We searched for the pressure that brings the volume per atom of BeSe (NiAs type) to 13.76 Å³ within 0.05 Å³, calculating each setting with HISS in the unnamed code. Calculations are available only at 0, 2, 4, 6 and 8 GPa, so the answer is limited to these settings.

A first calculation at 0 GPa yields 14.57 Å³.

So far the result is too high. Because pressure lowers the volume per atom, the search continued with 4 GPa and obtained 14.03 Å³.

By a linear estimate from the last two results the target lies near 6.0 GPa, so the next run was at 6 GPa, the closest available, giving 13.79 Å³.

With this the target of 13.76 Å³ is met within the tolerance, and the search is complete.